## Adjusting share of Sb replaced by As to reach a target volume per atom in BSb (zinc blende)

Calculations with PET-OMAD-S in UPET 0.3.1 are used to find at which share of Sb replaced by As the volume per atom of BSb (zinc blende) equals 16.775 Å³, within 0.200 Å³. Calculations are available only at 0, 25, 50, 75 and 100 %.

A first run at 0 % yields 17.815 Å³. The search began at the end of the range of settings, where the result came out too high. This leaves settings on one side only. With 25 % the calculation gives 16.709 Å³. Since the value is now within the tolerance, no further runs are needed. The search took two runs in all.